At what biaxial strain in the (0001) plane does the in-plane stress of LaRu3As2 (P6/mmm) reach -4.600 GPa, within 0.400 GPa? To be settled by PBEsol calculations in VASP 6.6.1. Calculations are limited to the settings -1.6, -0.8, +0.8 and +1.6 %.

The first calculation, at -0.8 %, comes out at -2.214 GPa. The result is too high, and more stretching needs more tensile stress. Moved to -1.6 % accordingly, which gives -4.807 GPa. Inside the tolerance, so search finished. Total: two runs. By interpolation between the runs, the setting for exactly -4.600 GPa is about -1.536 %.